## Finding the right biaxial strain in the (001) plane for a target in-plane stress of AlP (zinc blende)

At what biaxial strain in the (001) plane is the in-plane stress of AlP (zinc blende) equal to -1.30 GPa, within 0.10 GPa? We settle this with PBEsol calculations in Quantum ESPRESSO 7.5. Calculations can be done at -1, -0.5, +0.5 and +1 % and at no other settings.

We start at +0.5 % and get 0.62 GPa.

We are too high at the moment. Recall that more stretching needs more tensile stress. Following that, we try -0.5 % next, which gives -0.64 GPa.

The last two runs, joined by a straight line, point to roughly -1.02 %. We take -1 %, the nearest option, which gives -1.31 GPa.

That is within the tolerance, so the search ends here after three runs.